**Picking from crystals of space group Im-3m by density**

12 crystals of space group Im-3m. Looking for a density of 2.27 g/cm³ (within 0.40 g/cm³). One calculation per candidate, PBE in VASP 6.6.1.

Candidates and their mean atomic mass, known in advance:

\begin{tabular}{lr}
\hline
candidate & mean atomic mass (u) \\
\hline
Al5C3 & 21 \\
La & 139 \\
Lu3Au & 180 \\
Si4P & 29 \\
InSb4 & 120 \\
CaB12 & 13 \\
La3N & 108 \\
RbIr3 & 166 \\
ZnCl4 & 41 \\
TaW3O4 & 100 \\
CdS4 & 48 \\
CsW3 & 171 \\
\hline
\end{tabular}

For crystals of space group Im-3m, a higher mean atomic mass mostly goes with a higher density. That is from earlier results. We use it to pick the next candidate.

First calculation, RbIr3: 13.87 g/cm³. Over target, so lower mean atomic mass next. Candidate CaB12, mean atomic mass 13 u. Result: 2.54 g/cm³. The crystal we looked for is found. The search ends.